This example asks at which pressure the mean nearest-neighbour distance of ZnPb2N2 (I4/mmm) equals 2.026 Å, to within 0.001 Å. We answer it by calculations in ABINIT 10.8.3 with PBEsol. Calculations are available only at the following settings: 0, 2.5, 5 and 10 GPa.

The search begins at 0 GPa, where the result is 2.014 Å. Since the first run already sat at one end of the range of settings and its value was too low, the remaining candidates all lie on one side of it. Of these, 2.5 GPa comes next, and it gives 2.017 Å.

From a straight line through the two most recent results, the target lies at about 10.0 GPa. So the next run is at 10 GPa, the nearest available setting. It gives 2.026 Å. With this, the target of 2.026 Å is met within the tolerance, and the search is complete.